**Dependence of the volume per atom of ScNbC2 (R-3m) on biaxial strain in the (0001) plane**

The aim is the biaxial strain in the (0001) plane that brings the volume per atom of ScNbC2 (R-3m) to 12.105 Å³ within 0.020 Å³. The calculations use MACE-MPA-0 in MACE 0.3.16. Calculations are available only at -1, -0.5, 0, +0.5 and +1 %.

A first run at 0 % returns 11.967 Å³.

The value so far is too low. Since stretching a crystal usually gives it more volume, the next run used +0.5 %, which gave 12.052 Å³.

A straight line through the last two runs reaches the target at about +0.81 %. The nearest available setting, +1 %, gives 12.138 Å³.

The search ends unsuccessfully: +0.5 % and +1 % are neighbours whose results enclose 12.105 Å³, yet both miss the tolerance. Interpolating linearly gives about +0.81 %. Of the two, +1 % is closer, at 12.138 Å³.